**Adjusting the minimum direct gap of Mo4Te5Se3 (Pm) by biaxial strain in the (001) plane**

Using LDA in PySCF, we look for the biaxial strain in the (001) plane at which Mo4Te5Se3 (Pm) reaches a minimum direct gap of 0.82 eV, allowing a deviation of 0.01 eV. The crystal structures used here had been relaxed beforehand with rev-vdW-DF2. Runs exist for -3, -2, -1 and 0 % and for no other settings, so the question has to be answered on this grid.

The search begins at 0 %, where the value is 0.85 eV. Since the first run, made at the end of the range, gave a value that was too high, every setting that could lower it lies on the same side. We take -2 % next and find 0.77 eV. A straight line through the last two runs reaches the target at about -0.8 %. The nearest setting available is -1 %, which gives 0.82 eV. This is within the tolerance of the target, so the search ends here.